Which of 10 crystals of space group P-4m2 has a maximum zone-centre phonon frequency without LO shift of 323 cm⁻¹, to within 20 cm⁻¹? Each candidate is calculated in turn with SevenNet-l3i5+D3(BJ) in SevenNet.

The volume per atom of each candidate, known from earlier calculations, is listed below.

| candidate | volume per atom (Å³) |
|---|---|
| AlInP2 | 22.810 |
| ScTaO4 | 10.499 |
| YTaO4 | 11.344 |
| LuNbO4 | 11.051 |
| MgHgI4 | 39.702 |
| MgHgBr4 | 32.614 |
| AlInAs2 | 25.621 |
| GaInSb2 | 31.491 |
| LuTaO4 | 10.912 |
| InBN2 | 10.109 |

Among crystals of space group P-4m2, a larger volume per atom has mostly gone with a lower maximum zone-centre phonon frequency without LO shift in earlier results. The search uses this to pick the next candidate.

The search starts with LuNbO4, which gives 670 cm⁻¹.

Since this lies above the target, the next candidate is AlInAs2, with a larger volume per atom of 25.621 Å³. It gives 339 cm⁻¹.

That matches the target of 323 cm⁻¹, and the search stops after two runs.